This part concerns Mo2Se3S (Pmn2_1). Using rev-vdW-DF2 calculations in Quantum ESPRESSO, I search for the biaxial strain in the (001) plane at which its minimum direct gap is 1.03 eV, give or take 0.01 eV. My runs are restricted to -2.4, -1.6, -0.8 and 0 %.

I started at 0 %, which gives 1.18 eV. Since the first value, taken at one end of the available settings, was too high, the remaining candidates all lie on a single side. Next comes -1.6 %, and it gives 1.08 eV. The linear estimate from the last two runs is about -2.40 %. At -2.4 %, the nearest setting I can use, the result is 1.03 eV. With that, the target of 1.03 eV is met within the tolerance, after three runs in total.

The following table gathers the runs discussed above, listed in the sequence in which I performed them.

```
strain (%)  minimum direct gap (eV)
0                              1.18
-1.6                           1.08
-2.4                           1.03
```